Adjusting strain along [001] under uniaxial stress to set the uniaxial stress of AlSb (zinc blende)

Calculations with SevenNet-0 in SevenNet were used to find the strain along [001] under uniaxial stress at which the uniaxial stress of AlSb (zinc blende) came to 0.60 GPa, to within 0.10 GPa. Runs were available for -3, -1.5, +1.5 and +3 %, and only for these.

The first run, at -3 %, gave -1.10 GPa. It is known that more stretching needs more tensile stress. With the value too low, -1.5 % was chosen next and gave -0.57 GPa. The straight line through the last two points crossed the target at about +1.8 %. At +1.5 %, the nearest setting, the result was 0.60 GPa. This lay close enough to 0.60 GPa, and the search was ended after three runs.

The table below lists each run described above, in chronological order.

| strain (%) | uniaxial stress (GPa) |
|---|---|
| -3 | -1.10 |
| -1.5 | -0.57 |
| 1.5 | 0.60 |